At which strain along [111] under uniaxial stress does LaInCu2 (Heusler) reach a density of 8.17 g/cm³, within 0.01 g/cm³? We settle this with PBEsol calculations done in the unnamed plane-wave code. The setup allows runs at -4.5, -3, -1.5 and 0 % only, and nothing in between.

The first run, at 0 %, gives 8.13 g/cm³.

Our current value was too low. Physics helps here: stretching a crystal usually lowers its density. That fixes the side of the next setting, -1.5 %, and the run there gave 8.17 g/cm³.

That meets the target of 8.17 g/cm³ within the tolerance, which ends the search after two runs.